Biaxial strain in the (001) plane needed to reach a target strain normal to the plane in SiGe4Sn3 (Cm)

We look for the biaxial strain in the (001) plane at which the strain normal to the plane of SiGe4Sn3 (Cm) equals -0.68 %, allowing a tolerance of 0.07 %. The answer comes from calculations with PBE in the unnamed plane-wave code. The data set covers the settings -1, -0.5, +0.5 and +1 % and no others.

The first run, at -1 %, gives 0.75 %. Because a crystal that is stretched in a plane usually gets thinner across it, a result that is too high tells us which side to search on. The next run uses -0.5 % and gives 0.34 %. The last step went the right way but not far enough, so the next run goes further, to +1 %. It gives -0.69 %. This is close enough to -0.68 % to stop, after three runs in total.